We sought the biaxial strain in the (0001) plane at which the mean nearest-neighbour distance of Cd2SeS (P3m1) reaches 2.5594 Å to within 0.0008 Å, using Stillinger-Weber calculations in LAMMPS 22 Jul 2025. Runs are available at -1, -0.5, 0, +0.5 and +1 % and at no other settings.

The first calculation, at 0 %, gave 2.5557 Å.

The next setting, +1 %, was selected on physical grounds: the value so far was too low, and stretching a crystal usually moves its atoms apart. This run gave 2.5640 Å.

A linear estimate based on the last two runs places the target near +0.45 %. We therefore calculated at +0.5 %, the closest available setting, and obtained 2.5598 Å.

The result is within the tolerance, and no further runs were needed. In total the search took three runs.